At which pressure does the maximum zone-centre phonon frequency without LO shift of Al2CO (P-6m2) come to 796.24 cm⁻¹, within 2.00 cm⁻¹? Calculations with r2SCAN in VASP 6.6.1 are used to answer this. Calculations are available only at the following settings: 0, 3, 6 and 9 GPa.

The first run, at 0 GPa, gives 783.25 cm⁻¹. The first run was made at a setting at one end of the range, and its value was too low, so only settings on one side remain. The next run therefore uses 6 GPa, which gives 809.25 cm⁻¹. Drawing a straight line through the last two results gives about 3.0 GPa for the target. The run is made at 3 GPa, the nearest available setting, and yields 796.41 cm⁻¹. That is close enough to 796.24 cm⁻¹, and no further runs are made. In total three runs were needed.